Matching a set density within crystals of space group R-3m

Among 8 crystals of space group R-3m, one with a density within 0.200 g/cm³ of 5.463 g/cm³ is sought. Calculations with optB88-vdW in CP2K 2026.2 are run for one candidate at a time.

The mean atomic mass is already known for every candidate and is listed below.

```
candidate	mean atomic mass (u)
TiTaC2	63.2
HfTaC2	95.9
TiPd	77.1
AlCd	69.7
ZrTaC2	74.0
ZrGeN2	48.0
LaCuO2	58.6
Sr2PCl	60.4
```

Within crystals of space group R-3m, earlier results point to a higher density for those with a higher mean atomic mass, in most cases. This serves as a guide in the search. First in line is Sr2PCl, with a density of 3.337 g/cm³. Since the value is below the target, a candidate with a higher mean atomic mass is chosen: AlCd, at 69.7 u. Its result is 5.553 g/cm³. This crystal is the one that was looked for, found after two runs.